Crystals that contain lutetium selected by volume per atom

Among 11 crystals that contain lutetium, one with a volume per atom of 23.279 Å³ within 0.700 Å³ is sought. Candidates are calculated one after another using PBEsol in VASP.

The candidates and their previously known mean atomic mass are as follows.

```
candidate,structure,mean atomic mass (u)
LuNi4P2,P4_2/mnm,67.4
LuY3Mg2,C2,81.7
LuPtSn2,P4/mmm,151.9
LuHg,CsCl type,187.8
Lu2YAlO6,R32,56.2
LuB2C2,P4/mbm,44.1
CsLuCdS3,Cmcm,86.1
LuTi3N4,Pm-3m,46.8
KLuHf2O6,Pmm2,66.7
LuPO4,P2_1/c,45.0
LaLuMgO4,Aem2,57.5
```

Earlier results for crystals that contain lutetium show that those with a higher mean atomic mass mostly have a larger volume per atom. This trend guides the choice of candidates.

Calculated first, LuNi4P2 has a volume per atom of 12.223 Å³. The value lies below the target. The search therefore moves to LuPtSn2, with a higher mean atomic mass of 151.9 u, and obtains 20.555 Å³. A straight line through the last two results places the target at a mean atomic mass of about 179.5 u. Of the remaining candidates, LuHg comes closest (187.8 u) and gives 23.193 Å³. With its result inside the tolerance, this crystal is the one sought, and no further candidates are examined.